A target maximum zone-centre phonon frequency without LO shift among crystals that contain selenium

This section seeks, among 13 crystals that contain selenium, one whose maximum zone-centre phonon frequency without LO shift is 145.0 cm⁻¹ within 8.0 cm⁻¹. Each candidate is calculated in turn with PBE+D3(BJ) in VASP.

For each candidate, the volume per atom is already known from earlier calculations and is given in the following table.

\begin{tabular}{lrr}
\hline
candidate & structure & volume per atom (Å³) \\
\hline
Ga3InTe2Se2 & P3m1 & 28.5 \\
AlInSe3 & Cm & 23.9 \\
Sb2Se & P4/nmm & 25.4 \\
GaSe & R3m & 24.4 \\
As4Se3S3 & Cm & 21.7 \\
Sb2TeSe2 & R3m & 27.9 \\
WSe2 & P6\_3/mmc & 19.9 \\
WSeS & P-3m1 & 18.6 \\
SnSb2Te2Se2 & R3m & 28.9 \\
MgSe & zinc blende & 25.8 \\
AlAuTeSe & Pmm2 & 23.7 \\
Ga2SeS & P6\_3mc & 23.0 \\
Bi2Te2Se & R3m & 31.6 \\
\hline
\end{tabular}

As earlier results for crystals that contain selenium show, those with a larger volume per atom tend to have a lower maximum zone-centre phonon frequency without LO shift, which serves as a guide in choosing candidates. For As4Se3S3, the first candidate, the maximum zone-centre phonon frequency without LO shift comes out as 324.4 cm⁻¹. To bring the value down, the next candidate is SnSb2Te2Se2, whose volume per atom is larger at 28.9 Å³. The result is 177.9 cm⁻¹. The last two results, joined by a straight line, point to a volume per atom of about 30.5 Å³. With 31.6 Å³, Bi2Te2Se comes closest of the remaining candidates. Its result is 152.4 cm⁻¹. With this result inside the tolerance, the search among crystals ends after three runs.